We are looking for a crystal with a change in volume per atom of 1.053 %, within 0.100 %, among 9 lead-doped crystals that contain tellurium. The change in volume per atom of each candidate is calculated with rVV10 in the unnamed plane-wave code, one by one.

We can start from earlier results, which give the following values of distance to the site's neighbours for the candidates.

| candidate | crystal structure | defect | mean distance to neighbours (Å) |
|---|---|---|---|
| TaMnTe2Se2 | P-6m2 | Pb-doped, cell of 24 atoms | 3.0383 |
| Ga2GeSb2Te7 | P3m1 | Pb-doped, cell of 48 atoms | 3.1807 |
| GeBi4Te7 | P-3m1 | Pb-doped, cell of 36 atoms | 3.2721 |
| GaGe2SbTe5 | P3m1 | Pb-doped, cell of 36 atoms | 3.2229 |
| BiSbTe3 | R3m | Pb-doped, cell of 35 atoms | 3.2731 |
| GeSb4Te7 | P-3m1 | Pb-doped, cell of 48 atoms | 3.2347 |
| Ga3InTeS3 | P3m1 | Pb-doped, cell of 32 atoms | 2.9819 |
| Bi3SbTe5Se | Cm | Pb-doped, cell of 40 atoms | 3.2346 |
| SiBi4Te7 | P-3m1 | Pb-doped, cell of 48 atoms | 3.2726 |

Past results for lead-doped crystals that contain tellurium point the way, since a larger distance to the site's neighbours in these crystals has mostly come with a smaller change in volume per atom.

Our first calculation, for Pb-doped BiSbTe3, gives -0.481 %. The value lies below the target. A crystal with a smaller distance to the site's neighbours should help, so Pb-doped Ga2GeSb2Te7 (3.1807 Å) is next, giving 1.723 %. On a straight line through the last two results, the target falls at a distance to the site's neighbours of about 3.2088 Å. So we try Pb-doped GaGe2SbTe5, the closest one left at 3.2229 Å, and get 0.210 %. Here the search runs out of options. The results and the rule behind the search agree that the distance to the site's neighbours should lie between 3.1807 Å and 3.2229 Å, and no candidate we have not yet tried comes within those bounds. For comparison, Pb-doped Ga2GeSb2Te7 got closest, at 1.723 %.